**Dependence of the density of states near the Fermi level of PdIrGe (P4/nmm) on thickness of a film with (100) faces**

At which thickness of a film with (100) faces does the density of states near the Fermi level of PdIrGe (P4/nmm) come to 0.68 states/eV per atom, within a tolerance of 0.01 states/eV per atom? This is established through calculations with RPBE using SIESTA. The atomic positions and cell shapes were taken from earlier relaxations carried out with PBEsol. Calculations can be performed only at the following settings: 3.8, 5.7, 7.7 and 9.6 Å.

The starting point is 5.7 Å, which gives 0.74 states/eV per atom. The value exceeds the target, but one run gives no indication of the direction to take. A second run at 7.7 Å gives 0.67 states/eV per atom. This value lies within the tolerance, and the search concludes.